The question here is at which pressure the volume per atom of Zr2HfSiC4 (P3m1) reaches 14.61 Å³, within 0.04 Å³. Calculations with HSE06 in VASP 6.6.1 are used to answer it. Calculations are available only at the following settings: 0, 2.5, 5 and 10 GPa.

A first calculation at 0 GPa yields 14.70 Å³.

The value so far is too high. Since pressure lowers the volume per atom, the next setting to try is 2.5 GPa, which gives 14.48 Å³. The search ends without a match. The target of 14.61 Å³ lies between the results for 0 GPa and 2.5 GPa, two neighbouring settings, yet neither is close enough. Of the two, 0 GPa comes nearest, with 14.70 Å³. Interpolating linearly between them places the target at roughly 1.0 GPa.